## Locating a specified longitudinal speed of sound among crystals of space group Cm

Which of 11 crystals of space group Cm has a longitudinal speed of sound of 2.98 km/s within 0.20 km/s? Candidates are calculated one at a time with SevenNet-0 in SevenNet 0.13.0. Known mean nearest-neighbour distances of the candidates, from earlier calculations, are as follows.

```
candidate       mean nearest-neighbour distance (Å)
Ga5InSb3As3                                    2.56
Si3Sn6Pb                                       2.62
Sc2AlGaSiO8                                    1.88
Zr2HfNbO8                                      2.06
LaGdY10                                        3.58
SnPb2SeS2                                      2.91
TaWMoSi6                                       2.63
MgCd4O5                                        2.14
MgCd4HgSe3S3                                   2.58
Zr2HfTiSi8                                     2.55
Mg3ScAl3In2O12                                 1.96
```

Guide for crystals of space group Cm: a larger mean nearest-neighbour distance mostly means a lower longitudinal speed of sound, according to earlier results.

First run: Sc2AlGaSiO8, giving 7.51 km/s. The last value is too high. Moving to a larger mean nearest-neighbour distance, the next candidate is LaGdY10, with 3.58 Å. It gives 2.93 km/s. This crystal satisfies the requirement, so no further candidates are checked. Total: two runs.